Finding a crystal with a wanted band gap among crystals that contain lutetium

The task is to pick from 9 crystals that contain lutetium the one whose band gap is 1.89 eV, to within 0.10 eV. Each candidate in turn is calculated with vdW-DF-cx, using SIESTA. The structures were relaxed beforehand with r2SCAN. The mean atomic mass is already known for each candidate.

```json
[
  {"candidate": "LuScC3N6", "structure": "Cm", "mean atomic mass (u)": 30.91},
  {"candidate": "LuVO4", "structure": "I4_1/amd", "mean atomic mass (u)": 48.32},
  {"candidate": "LuYSi2O7", "structure": "C2", "mean atomic mass (u)": 39.28},
  {"candidate": "LaLu2YO6", "structure": "P4/mmm", "mean atomic mass (u)": 67.38},
  {"candidate": "LuYSi2O7", "structure": "C2/m", "mean atomic mass (u)": 39.28},
  {"candidate": "LuYSi2O7", "structure": "C2/c", "mean atomic mass (u)": 39.28},
  {"candidate": "LuInN2", "structure": "P4/mmm", "mean atomic mass (u)": 79.45},
  {"candidate": "NaLuSeS", "structure": "I4_1md", "mean atomic mass (u)": 77.25},
  {"candidate": "LuSc2AlO6", "structure": "P-6m2", "mean atomic mass (u)": 38.79}
]
```

Earlier results on crystals that contain lutetium show mean atomic mass and band gap moving in opposite directions in most cases. So a higher mean atomic mass points to a smaller band gap.

1. The first candidate is LuYSi2O7 (C2/m). Its band gap comes out as 4.78 eV.
2. This lies above the target. We move to a higher mean atomic mass and pick NaLuSeS (77.25 u). It gives 1.83 eV.

This is the crystal we looked for.